We look for a crystal among 8 crystals of space group P-31m whose elastic constant C13 is 39 GPa, to within 1 GPa. Candidates are calculated one by one with PBE in VASP 6.6.1. Earlier calculations give the formation energy for every candidate, as shown in the following table.

```
candidate  formation energy (eV/atom)
Li2SnF6                        -2.739
Hg2SnF6                        -1.677
CdAs2O6                        -1.243
PdAs2O6                        -0.895
PbSb2O6                        -1.441
MnAs2O6                        -1.282
BaNb2O6                        -2.900
PbAs2O6                        -1.279
```

In earlier results for crystals of space group P-31m, the elastic constant C13 was mostly higher when the formation energy was higher. The next candidate is chosen with this in mind.

1. First we calculate CdAs2O6, which gives 63 GPa.
2. Since the result exceeds the target, the next choice is Li2SnF6, whose formation energy of -2.739 eV/atom is lower. It yields 39 GPa.

The search therefore ends with this crystal.